At which share of Rb replaced by Cs does the lattice parameter a of RbI (rock salt) reach 7.5692 Å, within 0.0200 Å? Answered by PET-OMAD-S calculations in UPET. Choice of setting is restricted to 0, 25, 50, 75 and 100 %.

The first setting, 25 %, gives 7.3928 Å. The value is below target. One run does not show which way to go, so 50 % is tried next, giving 7.4819 Å. A straight line through the last two results points to about 74 %. 75 % is the nearest setting and gives 7.5595 Å. This lies within tolerance. No further runs are needed.